# Pressure as a handle on the density of ZrHfO4 (P4/mmm)

The goal is to find the pressure at which the density for ZrHfO4 (P4/mmm) comes to 9.053 g/cm³, within 0.020 g/cm³. I ran PBEsol calculations in the unnamed code at several settings. Only 0, 5, 10 and 15 GPa are available as settings for the runs, so intermediate values can't be checked directly.

The first setting tried is 0 GPa, which gives 8.585 g/cm³. The current value is too low, and pressure raises the density. That makes 5 GPa the sensible next step. It gave 8.746 g/cm³.

Drawing a straight line through the last two results puts the target at roughly 14.5 GPa. The closest available setting, 15 GPa, gives 9.042 g/cm³. That sits within the tolerance of the target, so no further runs are needed. Total: three runs.